# Choosing among crystals of space group Pm that contain arsenic by formation energy

In this exercise, the formation energy of 8 crystals of space group Pm that contain arsenic is calculated one candidate at a time, using PBEsol in GPAW, until one comes within 0.0100 eV/atom of -0.2665 eV/atom.

For each candidate the volume per atom is known from earlier work, and the values are shown below.

```
candidate,volume per atom (Å³)
Al2Ga2Sb3As,27.2
Bi3As5Te6,28.2
AlIn3As2P2,25.2
Al8As5P3,22.0
In4SbAs2P,28.8
ScAlGaInAs4,25.4
Ta2NbAs2P,17.6
Al2GaInSb2As2,27.0
```

Earlier results for crystals of space group Pm that contain arsenic show that those with a larger volume per atom mostly have a higher formation energy, and we use this to guide the choice.

For Al8As5P3, the first candidate, the calculated formation energy is -0.4798 eV/atom. Since the value is too low, we try Al2GaInSb2As2, whose volume per atom is larger at 27.0 Å³. The result is -0.1986 eV/atom. A straight line through the last two results puts the target at a volume per atom of about 25.8 Å³. Of the remaining candidates, ScAlGaInAs4 comes nearest (25.4 Å³), and it gives -0.3918 eV/atom. Over three runs, no crystal matched. Taking the results and the search rule together, the volume per atom of the crystal sought ought to lie between 25.4 Å³ and 27.0 Å³. No candidate left untried has a value in that range, so the search ends here. The best result was -0.1986 eV/atom, for Al2GaInSb2As2.